To find a crystal with a band gap of 2.8 eV, within 0.1 eV, among 10 crystals of space group C2/m, the candidates are calculated successively with PBE in GPAW. The crystal structures had been relaxed beforehand with PBEsol.

For each candidate, the mean atomic mass is already available and is listed below.

| candidate | mean atomic mass (u) |
|---|---|
| PtGe3Te2Se2 | 103.3 |
| Ga2In2SiO8 | 40.4 |
| AlRuSb2O6 | 46.8 |
| YSc2In3N6 | 50.6 |
| Zr3SiO8 | 35.8 |
| Sc3Ga2InN6 | 39.4 |
| Sr2MgTeO6 | 42.3 |
| CaHfMn4Si4 | 55.1 |
| TiO2 | 26.6 |
| CuSn3 | 104.9 |

For crystals of space group C2/m, earlier results suggest that a higher mean atomic mass usually accompanies a smaller band gap, and the candidates are chosen with this in mind.

1. The search begins with AlRuSb2O6, whose band gap is calculated to be 0.0 eV.
2. The result lies below the target. A candidate with a lower mean atomic mass is therefore selected, namely Zr3SiO8, at 35.8 u, and its calculation yields 2.4 eV.
3. To raise the result, the search moves to a lower mean atomic mass, selecting TiO2 (26.6 u). The value obtained is 2.8 eV.

TiO2 meets the target with 2.8 eV.